The question is which of 10 crystals that contain aluminium has a minimum direct gap of 2.45 eV, within 0.08 eV. I calculated the minimum direct gap for one candidate at a time, with AK13 in VASP. The geometries come from an earlier relaxation with r2SCAN. That is not the method behind the values here.

Each candidate's mean atomic mass is already available. I list them below.

```
candidate   structure  mean atomic mass (u)
Al2TeSe4         I4/m                    71
AlGaIn2Sb4        R3m                   102
AlIn2Sb2P        P3m1                    89
CaAl2C2         P-3m1                    24
ScAl2GaN4        P2/m                    28
Al4Cu4Se7S       Imm2                    59
AlGaIn2P4         R3m                    56
ZnAlSbTe          R3m                    85
AlGaIn2As4        R3m                    78
AlGaIn2N4         R3m                    48
```

Among crystals that contain aluminium, a higher mean atomic mass mostly goes with a smaller minimum direct gap. That is what earlier results show. It guided my choice here.

The search began with Al4Cu4Se7S. That gives 1.89 eV. The result is below the target. I moved to a crystal with a lower mean atomic mass, AlGaIn2N4 with 48 u. It comes out at 1.19 eV. With AlGaIn2N4, the rule of thumb failed. Other factors besides mean atomic mass matter here. Since the value is too low, we look for a lower mean atomic mass. CaAl2C2 has 24 u. It gives 2.49 eV. This is the one. The search among the crystals stops here.